### Which biaxial strain in the (001) plane gives GeO2 (rutile) the wanted minimum direct gap?

The aim is a minimum direct gap of 1.679 eV for GeO2 (rutile), within 0.020 eV, by changing the biaxial strain in the (001) plane. Each setting was calculated with PBEsol, using VASP 6.6.1. One thing to be aware of is that the setting cannot be varied freely. Runs are possible at -2, -1, 0, +1 and +2 % and at no other values.

I started at 0 %, which gives 1.466 eV. That is too low, and one run alone does not tell which way to go, so the second run is at -1 %. It gives 1.571 eV. A linear estimate from the last two runs suggests -2.0 %. I ran the nearest available setting, -2 %, and got 1.687 eV. That is close enough to 1.679 eV, so no further runs were needed.